# The lattice parameter a of crystals of the CsCl type and a search for a target value

Here we search 11 crystals of the CsCl type for a lattice parameter a of 3.0195 Å. The tolerance is 0.0300 Å. We calculate one candidate after the other with PET-OMat-S in UPET 0.3.1.

Each candidate comes with a known mean atomic mass, listed here:

```
candidate  mean atomic mass (u)
BeNi                      33.85
TaCo                     119.94
ZrCu                      77.39
LuAu                     185.97
HfAu                     187.73
ZrAu                     144.10
AlRh                      64.95
VRh                       76.93
CaIn                      77.45
CdCu                      87.98
GaFe                      62.78
```

We can lean on earlier results for crystals of the CsCl type. In those, crystals with a higher mean atomic mass mostly had a larger lattice parameter a. The choice follows this trend. We begin with GaFe and get 2.8937 Å. We are below the target. So we look for a higher mean atomic mass. CaIn, at 77.45 u, gives 3.8675 Å. The linear estimate from the last two results is a mean atomic mass of about 64.68 u. AlRh, at 64.95 u, is the nearest one left. Its result is 3.0005 Å. So the search ends here, after three runs. This is the crystal we wanted.